The strain along [11-20] under uniaxial stress at which TaNbN2 (P3m1) reaches a target uniaxial stress

The aim is to find the strain along [11-20] under uniaxial stress at which the uniaxial stress of TaNbN2 (P3m1) reaches -8.716 GPa, to within 0.800 GPa. The uniaxial stress is calculated with PET-MAD-S 1.6 in UPET. Calculations are available only at the following settings: -2, -1, +1 and +2 %.

A first calculation at -1 % gives -4.317 GPa.

Because more stretching needs more tensile stress, a value that is too high points the search towards -2 %, where the result is -9.015 GPa.

As this falls within the tolerance, the search is complete.

By interpolation, the value would be exactly -8.716 GPa at about -1.94 %.